### Tuning the strain normal to the plane of Mg2ZnCdO4 (Pm) by biaxial strain in the (001) plane

The question is which biaxial strain in the (001) plane gives Mg2ZnCdO4 (Pm) a strain normal to the plane of 2.159 %, within 0.200 %. It was answered by calculations with PBEsol in Quantum ESPRESSO. Bear in mind that we can only look at -2, -1, +1 and +2 %, since those are the settings for which runs can be done here.

The search begins at +2 %, which gives -2.188 %.

The value so far is too low. Since a crystal that is stretched in a plane usually gets thinner across it, the next setting to try is -1 %, which gives 1.114 %.

From the last two runs, a linear estimate places the target at about -1.9 %. At -2 %, the closest available setting, the result is 2.245 %.

That meets the target within the tolerance, which ends the search after three runs.

The following table gathers the runs described above, listed in the sequence in which they were made.

| strain (%) | normal strain (%) |
|---|---|
| 2 | -2.188 |
| -1 | 1.114 |
| -2 | 2.245 |